### Cu2ZnSnSe4 (I-42m): setting the density by biaxial strain in the (110) plane

The aim is to find the biaxial strain in the (110) plane at which the density of Cu2ZnSnSe4 (I-42m) reaches 5.59 g/cm³, to within 0.01 g/cm³. Calculations with r2SCAN+D3(BJ) in the unnamed code are used for this. Runs can be performed only at -2, -1, 0, +1 and +2 %.

The search starts at 0 %, which gives 5.73 g/cm³. The value so far is too high. Since stretching a crystal usually lowers its density, the next setting is +2 %, which gives 5.60 g/cm³. This meets the target: 5.60 g/cm³ at +2 %, after two runs.